The question was which of 10 crystals of three elements would give a maximum atomic spin moment of 6.95 μB, with a tolerance of 0.20 μB. Candidates were calculated one after the other with PBE+U in VASP. For each candidate, the volume per atom was available from previous calculations. These values are listed here.

| candidate | structure | volume per atom (Å³) |
|---|---|---|
| CrAl2F9 | P-3m1 | 12.9 |
| SrFe2F7 | C2 | 13.6 |
| Gd2Br3N | P-1 | 29.1 |
| FeBO3 | R-3c | 9.3 |
| CaEu4O5 | I4/m | 16.6 |
| V2Cd3O8 | Pmc2_1 | 14.8 |
| Ni4GeO7 | P6_3 | 10.5 |
| GdBS3 | Pna2_1 | 19.8 |
| KV8O13 | P1 | 11.7 |
| EuPd2As2 | P4/mmm | 20.4 |

Previous results for crystals of three elements pointed to a larger maximum atomic spin moment in those with a larger volume per atom, and this served as the guide for the search.

First, CrAl2F9 was calculated, giving a maximum atomic spin moment of 2.88 μB. That was too low, so a crystal with a larger volume per atom came next: EuPd2As2, whose volume per atom was 20.4 Å³. It gave 6.72 μB. Since the value was too low, the next candidate had a larger volume per atom. This was Gd2Br3N, with a volume per atom of 29.1 Å³, and it gave 6.86 μB. With this result close enough to 6.95 μB, the search among the crystals was complete.